The question was which of 8 crystals of space group C2 that contain phosphorus has a bulk modulus of 70.4 GPa, within 0.7 GPa. The bulk modulus was calculated with r2SCAN in the unnamed code, for one candidate at a time. From earlier calculations, the following values of mean nearest-neighbour distance are available for the candidates:

```
candidate     mean nearest-neighbour distance (Å)
Ga6SbAs2P3                                  2.412
Ga4Cu2P2Se3S                                2.341
Zn2Ge2Sb3P                                  2.468
Zn3Si2GeP6                                  2.297
Ga6Sb2AsP3                                  2.437
Zn3SiGe2P6                                  2.311
Zn2Ge2SbP3                                  2.381
Ga4Cu2P2SeS3                                2.320
```

Earlier results for crystals of space group C2 that contain phosphorus show that those with a larger mean nearest-neighbour distance mostly have a lower bulk modulus, and this was used to guide the choice of candidates.

For Zn3SiGe2P6, the first candidate, the bulk modulus came out as 87.9 GPa.

To bring the result down, Ga6SbAs2P3 was taken next, as its mean nearest-neighbour distance of 2.412 Å is larger. It gave 75.2 GPa.

A linear estimate from the last two results places the target at a mean nearest-neighbour distance of about 2.450 Å. The nearest remaining candidate is Ga6Sb2AsP3, at 2.437 Å, which gave 70.8 GPa.

This agrees with the target of 70.4 GPa within the tolerance, and the search was concluded with this crystal. In total, three runs were made.